Using PBEsol in GPAW, we calculated the transverse speed of sound of one candidate at a time, looking among 9 crystals that contain selenium for a value of 2.867 km/s within 0.060 km/s.

Earlier calculations had given the volume per atom for every candidate. These values are collected in the following table.

| candidate | volume per atom (Å³) |
|---|---|
| Al4SeCN2 (I-42m) | 13.2 |
| CaSe (rock salt) | 25.4 |
| AlInTl2Se4 (I-42m) | 26.1 |
| SnPb3Se4 (Cmmm) | 27.7 |
| Zn2TeSe (R3m) | 25.0 |
| AlTlSe2 (I4/mcm) | 25.2 |
| Li2AlInSe4 (I-4) | 24.5 |
| BeCd2Te2Se (P3m1) | 28.1 |
| Mg3HgSe2S2 (P3m1) | 25.1 |

Among crystals that contain selenium, earlier results showed that the transverse speed of sound was mostly lower where the volume per atom was larger. The search followed this trend. For the first candidate, BeCd2Te2Se, the calculation gave 1.546 km/s. The last value fell short of the target, so Li2AlInSe4, with its smaller volume per atom of 24.5 Å³, was calculated next, giving 1.918 km/s. The value lay below the target, so the search moved to a smaller volume per atom. For Al4SeCN2, with 13.2 Å³, the calculation gave 4.844 km/s. The search was closed after three runs. Based on what had been computed and on the rule that steered the choice of candidates, a volume per atom between 13.2 Å³ and 24.5 Å³ was expected for the wanted crystal. No untried candidate fell between those bounds. The result nearest to the goal was 1.918 km/s, obtained for Li2AlInSe4.